This record follows a search through 11 crystals of space group P4/mmm for a transverse speed of sound of 3.50 km/s, within 0.09 km/s. Each candidate is calculated in turn with MACE-MPA-0, using MACE. The volume per atom of each candidate is known from earlier calculations and is listed below.

| candidate | volume per atom (Å³) |
|---|---|
| TaAlC2 | 10.7 |
| CsNaNb2O6 | 13.7 |
| Ti2TaAlW4 | 16.0 |
| ZrHf3N4 | 11.8 |
| Hf2SnPbO6 | 14.3 |
| Ba2LaNbCu2O8 | 14.1 |
| Nb2CuRu | 15.7 |
| SbBrO2 | 20.9 |
| InAgO | 17.3 |
| Mg2ZnCdO4 | 11.0 |
| TiTaB2 | 11.8 |

In earlier results for crystals of space group P4/mmm, the transverse speed of sound was mostly lower when the volume per atom was larger. The next candidate is chosen with this in mind.

The first candidate is TaAlC2, whose transverse speed of sound comes out at 3.63 km/s.

The result lies above the target, so the search moves to a larger volume per atom. Mg2ZnCdO4, at 11.0 Å³, gives 3.55 km/s.

This is the crystal we were looking for, and the search ends here.